The aim is to find, among 13 crystals of three elements, a crystal whose effective electron mass comes to 0.450 mₑ within 0.030 mₑ. The effective electron mass of one candidate at a time is calculated with PBE in VASP 6.6.1. The following table lists the candidates together with their band gap, which earlier calculations had already provided.

| candidate | structure | band gap (eV) |
|---|---|---|
| Mg5HgO6 | P2/m | 1.415 |
| CsRbI2 | R-3m | 3.806 |
| Cu3I2Br | Cm | 0.803 |
| BaPb3Se4 | Pm-3m | 0.656 |
| ZnPb2S3 | I4/mmm | 0.357 |
| SnSiO4 | Pmma | 2.139 |
| Si3GeO8 | C2/m | 3.548 |
| ZnCdTe2 | P-4m2 | 0.714 |
| Si5GeN8 | R-3m | 2.386 |
| Al8P7N | R3m | 0.776 |
| HfMoO5 | Pmn2_1 | 0.759 |
| ZnSn2S3 | P3m1 | 0.985 |
| Zn2TeSe | R3m | 0.477 |

Since earlier results for crystals of three elements show that those with a larger band gap mostly also have a larger effective electron mass, the band gap served as a guide in choosing the next candidate.

A first calculation, for Cu3I2Br, returns 0.155 mₑ. Being below the target, this calls for a larger band gap. The next candidate is therefore SnSiO4, whose band gap of 2.139 eV leads to 0.495 mₑ. Being above the target, this calls for a smaller band gap. The next candidate is therefore Mg5HgO6, whose band gap of 1.415 eV leads to 0.287 mₑ. For this search, the expected band gap lay between 1.415 eV and 2.139 eV, as indicated by the results so far and by the rule used to choose candidates. Since no untried candidate has a band gap in that window, the search was ended there. The closest value came from SnSiO4, at 0.495 mₑ.